We seek the strain along [001] under uniaxial stress that brings the transverse strain of InAs (zinc blende) to 0.763 %, within 0.070 %, using PBEsol calculations in the unnamed code. Restriction: the setting is limited to -2, -1, +1 and +2 %.

At +2 %, the first run gives −0.707 %. The value so far is too low. Since a crystal that is stretched in one direction usually shrinks across it, the next setting is +1 %, on the side this indicates. It gives −0.361 %. By a straight line through the last two points, the target lies at about −2.2 %. Next run at −2 %, the nearest possible setting, gives 0.744 %. This is within the tolerance, and the search ends.